The task is to find which of 10 crystals of space group I-42m reaches a density of 4.8 g/cm³ ±0.1 g/cm³. Candidates are run one by one with r2SCAN in the unnamed code.

For all candidates the mean atomic mass is known already:

```
candidate,mean atomic mass (u)
CdAu2SiTe4,130.60
CdAu2GeTe4,136.17
MgZn3O4,35.56
Y2ScInF12,35.35
TiFeCu2Se4,68.34
Ga4SbAsP2,67.19
CdAu2SnTe4,141.93
GaCu2BS4,41.98
Mn2GaAgTe4,99.73
Sc2CuAgS4,48.70
```

For crystals of space group I-42m, previous calculations show mean atomic mass and density mostly rising together: a higher mean atomic mass, a higher density. The choice follows from that.

Starting with Sc2CuAgS4: 3.6 g/cm³. Fell short. Next, Mn2GaAgTe4, whose mean atomic mass is higher at 99.73 u, gives 5.3 g/cm³. Above the target. A lower mean atomic mass is tried with TiFeCu2Se4 (68.34 u), which gives 5.2 g/cm³. Since the value is too high, the next candidate is Ga4SbAsP2, whose mean atomic mass is lower (67.19 u). Result: 4.9 g/cm³. That is the one, so no further candidates need to be checked.